Sought here is a crystal among 11 crystals of space group I-4 that contain arsenic with an elastic constant C44 of 45.31 GPa, within 0.90 GPa. Values come from PBEsol in the unnamed plane-wave code, one candidate at a time.

Known values of the formation energy, from earlier calculations, for each candidate:

```
candidate   formation energy (eV/atom)
MgBeGe2As4                       -0.16
ZnCdSi2As4                       -0.13
Mg2GeSnAs4                       -0.25
Al5AsP4                          -0.55
Hg2GeSnAs4                        0.02
Zn2GeSnAs4                       -0.13
Zn2SiGeAs4                       -0.15
Al4GaAs5                         -0.41
Cd2SiGeAs4                       -0.08
Ga5AsP4                          -0.39
In5AsP4                          -0.21
```

The choice is guided by earlier results for crystals of space group I-4 that contain arsenic: where the formation energy is higher, the elastic constant C44 is mostly lower.

1. For Hg2GeSnAs4, the first candidate, the elastic constant C44 is 35.05 GPa.
2. Below target, so the search moves to a lower formation energy: MgBeGe2As4 at -0.16 eV/atom gives 44.78 GPa.

With a result matching 45.31 GPa, this crystal is the one looked for. It took two runs.